Looking through crystals that contain sodium for the right effective hole mass

The search ran over 13 crystals that contain sodium, looking for an effective hole mass of 0.914 mₑ within 0.100 mₑ. Candidates were calculated one after another with mBJ in VASP. The structures we used had already been relaxed with PBE, a different method from the one used here. Here is the band gap for each candidate, as known from earlier calculations.

\begin{tabular}{lr}
\hline
candidate & band gap (eV) \\
\hline
NaLiTe2 (P6\_3/mmc) & 0.5 \\
Na2CaIN (P4/mmm) & 1.4 \\
NaLaPb2O6 (I-42m) & 0.5 \\
NaLiNb2O6 (R3) & 3.9 \\
NaLiTa2O6 (R3) & 4.6 \\
NaLaHf2O6 (I-42m) & 4.1 \\
NaCrSe2 (C2/m) & 1.7 \\
NaLiSe2 (P6\_3/mmc) & 1.2 \\
NaBeAs (half-Heusler) & 2.4 \\
Na2AlInSi4O12 (C2) & 6.4 \\
Na3IO (Pm-3m) & 3.8 \\
NaCrO2 (C2/m) & 3.6 \\
NaLaZr2O6 (I-42m) & 4.1 \\
\hline
\end{tabular}

Among crystals that contain sodium, earlier results showed a larger band gap mostly going with a larger effective hole mass, and that guided which candidate we picked.

First up was Na2AlInSi4O12. Its effective hole mass was 3.362 mₑ. That was too high, so the next crystal had a smaller band gap. It was NaCrO2, with 3.6 eV, and it gave 2.969 mₑ. With the result above the target, we chose NaLiTe2, which had a smaller band gap at 0.5 eV, and got 0.579 mₑ. Going by a straight line through the two latest results, we wanted a band gap near 0.9 eV. That pointed to NaLiSe2, with 1.2 eV, which gave 0.881 mₑ. So this was the crystal we had been looking for.